For TaNb2CN2 (Imm2), the biaxial strain in the (001) plane giving a density of states near the Fermi level of 0.261 states/eV per atom, within 0.004 states/eV per atom, was sought. The runs used r2SCAN in VASP. Runs were available for -3, -1.5, 0, +1.5 and +3 %, and only for these.

A first run was made at +1.5 %. It gave 0.287 states/eV per atom. Too high so far. The direction could not be told from one run, so a run at 0 % was added, which gave 0.264 states/eV per atom. The result lay within the tolerance of the target, so no further runs were made.